We wish to identify which of 12 antimony-doped crystals comes within 0.080 eV of a substitution energy of 1.209 eV. Each candidate is calculated separately in SevenNet with SevenNet-l3i5+D3(BJ). The table below lists the change in volume per atom of each candidate, as known from earlier calculations.

```
candidate   crystal structure                                                                defect  change in volume (%)
Zn4GeSnO8               F-43m                                            Sb-doped, cell of 28 atoms                   5.5
MgCdSn2O6                  R3                                            Sb-doped, cell of 40 atoms                   0.3
W2Mo2Se3S5               P3m1                                            Sb-doped, cell of 36 atoms                   1.8
Ga3InTeSe3               P3m1                                            Sb-doped, cell of 32 atoms                   0.6
Mo4Te3Se5                P3m1                                            Sb-doped, cell of 36 atoms                  −0.1
Mo2Se3S                  P3m1                                            Sb-doped, cell of 24 atoms                   4.1
Ga3InSe2S2               P3m1                                            Sb-doped, cell of 32 atoms                   0.6
WMo3Se4S4                 R3m                                            Sb-doped, cell of 24 atoms                   1.2
TaBiO4                    P-1                                            Sb-doped, cell of 24 atoms                   0.0
ZnCd3S4                  P3m1  Sb-doped, −2.4% biaxial strain in the (0001) plane, cell of 32 atoms                   1.0
ZrHfGe2O8               I-4m2                                            Sb-doped, cell of 36 atoms                   2.2
Sn2Se3S                  P3m1                                            Sb-doped, cell of 24 atoms                  −0.4
```

Within antimony-doped crystals, earlier results show that the substitution energy is mostly higher when the change in volume per atom is larger. This observation guides the choice that follows. We begin with Sb-doped Ga3InSe2S2. Its substitution energy comes out as 1.554 eV. The result exceeds the target. Following the rule of thumb, we move to a smaller change in volume per atom and calculate Sb-doped Mo4Te3Se5, whose change in volume per atom is −0.1 %. The result is 0.486 eV. A linear estimate from the last two results suggests a change in volume per atom of roughly 0.4 %. Among those left, Sb-doped MgCdSn2O6 is the nearest, at 0.3 %. Its result is 1.165 eV. This crystal therefore meets the target of 1.209 eV, and the search is complete. It took three runs.